This part of the report searches 14 crystals that contain cobalt for one with a maximum zone-centre phonon frequency without LO shift of 264 cm⁻¹, within 10 cm⁻¹, and the maximum zone-centre phonon frequency without LO shift of each candidate is calculated in turn with PBEsol in Quantum ESPRESSO 7.5.

The following table summarises the mean nearest-neighbour distance of each candidate as known from earlier calculations.

```
candidate,structure,mean nearest-neighbour distance (Å)
CoCu3,Cu3Au type,2.50
Co3Au,Cu3Au type,2.58
CoPd,WC type,2.60
CoRuSi2,P4/mmm,2.43
V2Co,antifluorite,2.37
CoAg,NiAs type,2.67
YCo2B2,I4/mmm,2.16
MnCoTe,half-Heusler,2.51
TaCoSi,half-Heusler,2.41
CoSi2,fluorite,2.30
Na2GaCoO4,C2/m,2.05
CoRh,WC type,2.56
KCoO2,R-3m,2.10
CoPtSi2,P4/mmm,2.46
```

Since earlier results for crystals that contain cobalt show that a larger mean nearest-neighbour distance generally comes with a lower maximum zone-centre phonon frequency without LO shift, this was used as a guide in the search.

The first candidate is CoSi2, whose maximum zone-centre phonon frequency without LO shift comes out as 344 cm⁻¹.

The result is too high, which points to a larger mean nearest-neighbour distance. The next candidate is therefore TaCoSi, with a mean nearest-neighbour distance of 2.41 Å, and it gives 343 cm⁻¹.

This is too high, so the next candidate should have a larger mean nearest-neighbour distance: CoCu3, with a mean nearest-neighbour distance of 2.50 Å, which gives 269 cm⁻¹.

This is close enough to the target of 264 cm⁻¹, so this crystal is the one that was sought, found after three runs.